The aim is to find the biaxial strain in its plane at which the band gap of Mo2Te3S (single layer) reaches 0.833 eV, within 0.030 eV. This is determined by calculations with HSE06@PBE in GPAW 26.7.0. These calculations used structures relaxed in advance with r2SCAN. The setting can take only the values 0, +1.2, +2.4 and +4.8 %, and no others are available for calculation.

A first calculation at +1.2 % gives a value of 1.404 eV. This value is too high, and a single run does not show which way to go. A second run is therefore made at 0 %, giving 1.528 eV. The previous step took the value away from the target. On the other side, at +2.4 %, the result is 1.222 eV. A straight line through the last two runs reaches the target at about +5.5 %. The nearest available setting, +4.8 %, gives 0.833 eV. This satisfies the tolerance. In total the search comprised four runs.